Exercise: at which share of Sc replaced by In does the Young's modulus of Sc5AlN6 (P2/m) reach 254.0 GPa, within 6.0 GPa? Calculations with PET-OMat-S+D3(BJ) in UPET answer this. The available settings are limited to 0, 40, 60 and 80 %.

We begin at 60 % and obtain 275.9 GPa. One run above the target fixes no direction, so a second is made at 80 %, giving 255.2 GPa. The result meets the target 254.0 GPa within the tolerance, so no further run is needed.